Here we search for the biaxial strain in the (111) plane at which the strain normal to the plane of SiGe7 (P-43m) equals -0.73 % to within 0.07 %, using PBEsol in GPAW. We can only run the calculation at -1.6, -0.8, +0.8 and +1.6 %.

To begin with, we calculate at -1.6 % and get 0.66 %. With the value too high at this point, the physics helps: a crystal that is stretched in a plane usually gets thinner across it. Following that, the next setting is -0.8 %, which gave 0.33 %. Drawing a straight line through the last two results puts the target at about +1.77 %. We run at +1.6 %, the closest setting available, and get -0.73 %. This meets the target of -0.73 % within the tolerance, so no further runs are needed.